Calculations with PBEsol in VASP are used to find the pressure at which the change in volume per atom of Ga4As3P (Pm) equals -2.509 % within 0.090 %. Runs are restricted to 0.5, 1, 1.5 and 2 GPa, and the search is confined to these settings.

The search begins at 0.5 GPa, with a result of -0.673 %. The first run used the setting at one end of the range, and its result was too high. Only settings on one side remain, so the next run used 1.5 GPa, which gave -1.946 %. A linear estimate puts the target at roughly 1.94 GPa, so the next run is at 2 GPa, the closest setting. It gives -2.545 %. This is within the tolerance. The search is complete after three runs.